The task is to pick from 9 crystals that contain lanthanum one whose elastic constant C11 is 167 GPa, to within 5 GPa. I run r2SCAN calculations in the unnamed plane-wave code for one candidate after another. From earlier calculations, the candidates have the following mean nearest-neighbour distances.

<table>
<tr><th>candidate</th><th>structure</th><th>mean nearest-neighbour distance (Å)</th></tr>
<tr><td>LaScAl2O6</td><td>P-3m1</td><td>1.930</td></tr>
<tr><td>LaSc2S4Br</td><td>P4/mmm</td><td>2.584</td></tr>
<tr><td>La4Y2O9</td><td>R3</td><td>2.344</td></tr>
<tr><td>KLaSn2O6</td><td>P4/mmm</td><td>2.183</td></tr>
<tr><td>La2MnCdO6</td><td>R-3</td><td>2.033</td></tr>
<tr><td>LaP</td><td>rock salt</td><td>3.036</td></tr>
<tr><td>LaN</td><td>rock salt</td><td>2.653</td></tr>
<tr><td>LaS</td><td>rock salt</td><td>2.944</td></tr>
<tr><td>LaH2F</td><td>P6/mmm</td><td>2.370</td></tr>
</table>

I choose using a trend from earlier results for crystals that contain lanthanum: where the mean nearest-neighbour distance is larger, the elastic constant C11 is mostly lower.

My first choice is LaS, which gives 201 GPa. Too high. I move to a larger mean nearest-neighbour distance and choose LaP (3.036 Å), which gives 169 GPa. With this I have found the crystal for the target of 167 GPa after two runs.